Among 9 crystals that contain silver, a crystal with a density of 13.52 g/cm³, within 0.30 g/cm³, is sought. Candidates are calculated one after the other with optB88-vdW in SIESTA.

For all candidates, the mean atomic mass is known in advance. The values are given in the following table.

```
candidate,structure,mean atomic mass (u)
Ag2Pt,CdI2 type,136.9
InAg9Sb2,P-6m2,110.8
MgAg,CsCl type,66.1
BeAgPt2,Heusler,126.8
AgPd,WC type,107.1
AgPO3,R3m,37.4
AgHgAsS3,Cc,79.9
ZnAgPt2,Pmmm,140.9
ZnAg,CsCl type,86.6
```

In choosing candidates, use is made of earlier results for crystals that contain silver, in which a higher density was mostly found where the mean atomic mass was higher.

A first calculation was made for AgHgAsS3, giving 5.77 g/cm³.

Since the result was too low, ZnAgPt2 was chosen next for its higher mean atomic mass of 140.9 u. A value of 14.85 g/cm³ was obtained.

The linear estimate based on the last two results is a mean atomic mass of about 132.0 u. Since Ag2Pt, with 136.9 u, comes nearest among the remaining candidates, it was chosen, and 13.48 g/cm³ was found.

This is the crystal that was looked for, and no further candidates are examined. In total, three runs were required.